Among 8 crystals of space group I4/mmm, a crystal with a density of states near the Fermi level of 0.43 states/eV per atom (tolerance 0.01 states/eV per atom) is sought. Candidates are calculated one after the other with vdW-DF-cx using SIESTA. The calculations were performed on structures previously relaxed at the PBEsol level.

The candidates are listed below together with their known mean atomic mass.

```
candidate  mean atomic mass (u)
LaSi2                     65.03
LaGe2                     94.72
LaC2                      54.31
Nb4CrN5                   49.37
Ti2Pd                     67.38
VPt3                     159.05
Sr2CrO4                   41.60
NiIr2Si6                  67.96
```

In earlier results for crystals of space group I4/mmm, the mean atomic mass and the density of states near the Fermi level mostly rise together: a higher mean atomic mass is accompanied by a higher density of states near the Fermi level. The choice of candidates follows this trend. For VPt3, the first candidate, a density of states near the Fermi level of 0.91 states/eV per atom is calculated. The value exceeds the target. Next, LaSi2 is chosen for its lower mean atomic mass (65.03 u), and 0.47 states/eV per atom is obtained. A straight line through the last two results puts the target at a mean atomic mass of about 56.48 u. Of the remaining candidates, LaC2 comes nearest (54.31 u) and gives 0.32 states/eV per atom. On the basis of the results obtained and the rule by which the search was guided, the wanted crystal is expected to have a mean atomic mass between 54.31 u and 65.03 u. No untried candidate falls within this range, and the search is therefore closed without a match. The closest result, 0.47 states/eV per atom, was obtained for LaSi2.